## AlB3N4 (Imm2): adjusting pressure to reach a chosen density

Goal: find the pressure at which the density of AlB3N4 (Imm2) reaches 2.57 g/cm³, within 0.02 g/cm³. We run r2SCAN+D3(BJ) calculations in VASP. The setup allows runs at 0, 1.5, 3, 4.5 and 6 GPa and at no other settings.

We begin with 0 GPa, which yields 2.42 g/cm³.

We know that pressure raises the density. With the value too low, the next setting is 1.5 GPa, and it returns 2.52 g/cm³.

Right direction, too short a step. The next run at 3 GPa gives 2.60 g/cm³.

The search ends here without a setting that fits. Results for 1.5 GPa and 3 GPa lie on either side of 2.57 g/cm³, and neither is close enough. Of the two, 3 GPa is closest, giving 2.60 g/cm³. Interpolating linearly between them gives about 2.4 GPa.